## Searching crystals that contain scandium for a target band gap

Which of 10 crystals that contain scandium has a band gap of 2.254 eV, within 0.200 eV? We answer this by calculating one candidate at a time with revTPSS in VASP 6.6.1. The calculations used structures that had first been relaxed with PBE.

Each candidate is listed below with its mean atomic mass, which is known in advance.

```
candidate       structure  mean atomic mass (u)
Sc2Al3GaIn2O12         R3                 33.11
YSc3Al4N8            R-3m                 27.73
Sc3AlN4             Pm-3m                 27.23
LuSc3Al2Ga2O12         R3                 34.76
Sr4ScNbSe8           C2/m                 80.01
YSc4B2N7               Cm                 27.74
ScTaMo2              P2/m                104.45
ScCd3Ag4            Im-3m                101.71
NaSc3HgAs4          P-43m                 73.13
KScF4               I-4m2                 26.67
```

The choice is guided by earlier results for crystals that contain scandium. In those, crystals with a higher mean atomic mass mostly show a smaller band gap.

We begin with ScTaMo2. Result: 0.000 eV. The result is below the target. We therefore choose a candidate with a lower mean atomic mass, namely NaSc3HgAs4 (73.13 u), and obtain 0.689 eV. Too low. The next candidate should have a lower mean atomic mass, so we take LuSc3Al2Ga2O12, whose mean atomic mass is 34.76 u. Result: 4.417 eV. After three runs, the search comes to an end without finding the crystal. With a target of 2.254 eV, the results and the guiding rule narrow the mean atomic mass to the range from 34.76 u to 73.13 u. None of the candidates not yet computed lies inside it. The result closest to the target was that of NaSc3HgAs4, at 0.689 eV.